**Finding the share of Sb replaced by Bi at which Sb2S3 (C2/m) has the wanted density**

At which share of Sb replaced by Bi does Sb2S3 (C2/m) reach a density of 4.50 g/cm³, within 0.10 g/cm³? We settle this with r2SCAN+D3(BJ) calculations done in VASP. The setup allows runs at 0, 25, 50, 75 and 100 % only, and nothing in between.

The first run, at 75 %, gives 6.06 g/cm³. This is too high. A single run says nothing about which way the value moves, so we tried 50 % as well and got 5.53 g/cm³. A linear estimate from the two most recent runs gives about 1 %. The nearest available setting is 0 %, which yields 4.45 g/cm³. This result is inside the tolerance, so the search is complete.